To find which of 14 crystals of space group R3m reaches a band gap of 1.00 eV, to within 0.10 eV, the candidates go through r2SCAN+D3(BJ)-ATM calculations in the unnamed plane-wave code one at a time. Earlier calculations supply one number per candidate, the formation energy:

```
candidate	formation energy (eV/atom)
YSc2In2N5	-1.26
AlGaTeSe2	-0.53
MoS2	-1.06
Al2InBP4	-0.31
WS2	-1.00
ZrTi2Ta2Si5	-0.37
Al2InBAs4	-0.20
ZnAlInO4	-2.31
GaInSe2	-0.65
RbKNb2O6	-2.77
Mg3CdSiSnO8	-2.46
Al2InBSb4	0.08
CdSnAsP	-0.13
K2BrClO6	-0.79
```

A pattern from earlier results for crystals of space group R3m helps here: those whose formation energy is higher mostly have a band gap that is smaller.

The first candidate is WS2, with a band gap of 1.20 eV.

Since the result is too high, the search turns to K2BrClO6, whose formation energy is higher at -0.79 eV/atom. Its result is 4.78 eV.

Contrary to the rule of thumb, K2BrClO6 lands further from the target, a sign that formation energy alone does not decide the outcome. We go on. Since the result is too high, the search turns to Al2InBSb4, whose formation energy is higher at 0.08 eV/atom. Its result is 0.00 eV.

If the last two results are joined by a straight line, the target falls at a formation energy of roughly -0.10 eV/atom. Of the remaining crystals, CdSnAsP (-0.13 eV/atom) is nearest, and it yields 0.00 eV.

Since the result is too low, the search turns to GaInSe2, whose formation energy is lower at -0.65 eV/atom. Its result is 0.92 eV.

This is the crystal the search was looking for, found after five runs.